This section looks for the biaxial strain in the (010) plane that gives B6PN5 (Cm) a volume per atom of 6.55 Å³, within 0.02 Å³. All runs use PBEsol in VASP 6.6.1. Calculations are available only at -2, -1, 0, +1 and +2 %.

Run 1 is at +1 % and gives 6.89 Å³. A result that is too high calls for a change of setting. The change is chosen because stretching a crystal usually gives it more volume. 0 % is taken next. It yields 6.77 Å³.

A linear estimate from the last two runs puts the target near -1.8 %. The closest setting that can be used is -2 %. The run there gives 6.54 Å³. This value is close enough to the target. The search is complete.